The aim is a crystal with a density of 6.43 g/cm³, within 0.20 g/cm³, chosen from 14 crystals that contain copper. Candidates are calculated one by one with LDA in VASP.

For every candidate the mean atomic mass is known in advance, as the following table shows.

| candidate | structure | mean atomic mass (u) |
|---|---|---|
| Cr2Cu6BrClO8 | P4mm | 40.5 |
| Al4CoCu | I422 | 38.4 |
| Cu3Ag2PdSn2 | Pm | 93.8 |
| Al4CuW | I4/mmm | 59.2 |
| Cu2Ge | P-62m | 66.6 |
| Ba2Cu3Cl2O4 | I4/mmm | 54.6 |
| Ti3Al6CuPt2 | Imm2 | 63.3 |
| Cu3Ag3Pb2 | Pmm2 | 116.1 |
| Al2CuRh | P4/mmm | 55.1 |
| Al5Cu2 | P-1 | 37.4 |
| In8CoCuPd2 | I4/mmm | 104.5 |
| Al4CuRu | R-3m | 45.4 |
| Li2CuO2 | C2/c | 21.9 |
| LiCu2Sn | P6_3/mmc | 63.2 |

Earlier results for crystals that contain copper show that those with a higher mean atomic mass mostly have a higher density. I use this to guide my choice. To begin, I calculate Al5Cu2 and obtain a density of 4.34 g/cm³. Too low, then. I move to Ti3Al6CuPt2, whose mean atomic mass is higher at 63.3 u, and get 7.22 g/cm³. From a linear estimate based on the last two results, the target should lie near a mean atomic mass of 56.2 u. The closest remaining candidate is Al2CuRh (55.1 u). It gives 7.18 g/cm³. The result is too high. The next candidate should have a lower mean atomic mass, so I take Al4CuRu, with 45.4 u, and obtain 4.76 g/cm³. A linear estimate from the last two runs gives a mean atomic mass of about 52.1 u. The closest candidate still available is Ba2Cu3Cl2O4, at 54.6 u, and it comes out at 4.92 g/cm³. After five runs, I have to stop the search here. From the results so far and the rule that guided it, the crystal I want should have a mean atomic mass between 54.6 u and 55.1 u, but none of the candidates I have not yet tried falls in that range. The closest I came was Al2CuRh, with 7.18 g/cm³.